Candidates from crystals that contain hafnium with a required mean nearest-neighbour distance

The question here is which of 15 crystals that contain hafnium has a mean nearest-neighbour distance of 1.842 Å, within 0.020 Å. The mean nearest-neighbour distance is calculated one candidate at a time with PET-MAD-S 1.6 in UPET. Known values of the mean atomic mass for the candidates are collected in this table.

```
candidate,mean atomic mass (u)
Zr2HfNb2N5 (R3m),61.7
Sr3ZrHf2O9 (P4/mmm),57.0
Hf2TaNbC4 (P2/m),84.9
HfTiZn2Cu4Se8 (C2),77.7
HfTiSi2S8 (I-4m2),44.9
HfTaNbN3 (I4mm),82.4
Hf2Ti2C3N (R3m),62.8
HfSi4GeN8 (P1),34.0
HfWC2 (R-3m),96.6
HfSiC2 (P-4m2),57.6
ZrHf2Ti2N5 (R3m),61.4
Hf2TiN3 (I4/mmm),74.5
La2Hf2O7 (Fd-3m),67.9
HfAlGaMoO8 (Cm),41.6
ZrHfMo4N6 (P-3m1),61.5
```

In earlier results for crystals that contain hafnium, crystals with a higher mean atomic mass were mostly found to have a larger mean nearest-neighbour distance. This is taken into account when selecting the next candidate.

Starting with HfTaNbN3, we obtain a mean nearest-neighbour distance of 2.190 Å. Since the value is too high, the next candidate is HfTiSi2S8, with a lower mean atomic mass of 44.9 u. Its result is 2.196 Å. This does not follow the rule of thumb: HfTiSi2S8 takes the result away from the target. Other factors besides the mean atomic mass play a part, and the search goes on. To bring the value down, we go to a lower mean atomic mass. The candidate HfSi4GeN8, at 34.0 u, gives 1.757 Å. A straight line through the last two results places the target at a mean atomic mass of about 36.1 u. The closest remaining candidate is HfAlGaMoO8 (41.6 u), which gives 1.845 Å. This crystal therefore meets the requirement, which completes the search.